A wanted elastic constant C44 among crystals of space group Fm-3m

The search is among 13 crystals of space group Fm-3m. The target is an elastic constant C44 of 37.60 GPa, within 3.00 GPa. Calculations are made singly, with MACE-MPA-0+D3(BJ) in MACE. The volume per atom of each candidate is known from earlier calculations. The values are listed below.

```
candidate	volume per atom (Å³)
Ba2YbSbO6	15.316
BaZr2PbO6	14.907
Sr2ScNbO6	13.496
Sr2HfPbO6	14.616
Ba2LaSbO6	16.379
Sr2YFeO6	13.340
Rb2MnF6	17.814
NaLiTa2O6	12.368
Ba2ZrPbO6	15.628
Sr2ZrPbO6	14.940
Cs2GeI6	41.542
TiSnPb2O6	13.021
Ba2TiPbO6	14.333
```

Earlier results are available for crystals of space group Fm-3m. They show that those with a larger volume per atom mostly have a lower elastic constant C44, and the candidates are chosen accordingly. For NaLiTa2O6, taken first, an elastic constant C44 of 69.56 GPa is found. The result is too high. A larger volume per atom is therefore sought. Ba2LaSbO6 is chosen (16.379 Å³), and it gives 39.61 GPa. The target of 37.60 GPa is met by this crystal. The search stops here.